Here is our question. Which of 9 films that contain boron has an electron affinity of 4.126 eV, within 0.020 eV? We calculate the electron affinity for one candidate at a time, using WC in GPAW 26.7.0. Keep in mind how the structures were prepared. They were relaxed earlier with PBEsol. For each candidate, the band gap has been calculated before. These values are collected below.

```
candidate       crystal structure                     film  band gap (eV)
BN(110)               zinc blende                    7.6 Å          2.365
B2CS(11-20)                   R3m                    8.7 Å          0.554
GaBSb2(11-20)                 R3m                    8.0 Å          0.369
BP(10-10)                wurtzite                   11.0 Å          0.557
B3AsP2(110)                     –  10 Å, As at the surface          0.432
AlBPN(11-20)                  R3m                    6.3 Å          1.332
B3P2N(110)                      –   10 Å, N at the surface          0.664
AlBN2(11-20)                 P3m1                    8.6 Å          2.750
GaBSbAs(11-20)                R3m                    7.7 Å          0.558
```

Here is a useful pattern from earlier results. Among films that contain boron, the electron affinity is mostly smaller when the band gap is larger. This guides the search.

First we calculate B2CS(11-20). The result is 4.195 eV. The target is lower than this. We move to a crystal with a larger band gap. That is B3P2N(110), at 0.664 eV. The result is 4.246 eV. This step did not help. The result for B3P2N(110) went the wrong way. The band gap is only a rough guide. So we keep searching. Since that's too high, we look for a larger band gap. For BN(110) the band gap is 2.365 eV, and the result is 4.113 eV. This is the crystal we were looking for. The search stops here.